Task: find the strain along [010] under uniaxial stress that brings the uniaxial stress of La2Al4Cu3Ag3 (Amm2) to 0.883 GPa. The result may deviate by 0.200 GPa. We compute with PET-OMAD-S in UPET. We can run the calculation at -1.6, -0.8, +0.8 and +1.6 %, and at no other setting.

A run at -1.6 % comes first. It returns -1.965 GPa. The value so far is too low. We know that more stretching needs more tensile stress. The next setting is therefore -0.8 %. It gives -0.996 GPa. A straight line through the last two runs reaches the target at about +0.75 %. The nearest available setting is +0.8 %. It gives 0.844 GPa. This is within the tolerance. The search ends.

Below is the complete list of runs, in the order in which they were done.

| strain (%) | uniaxial stress (GPa) |
|---|---|
| -1.6 | -1.965 |
| -0.8 | -0.996 |
| 0.8 | 0.844 |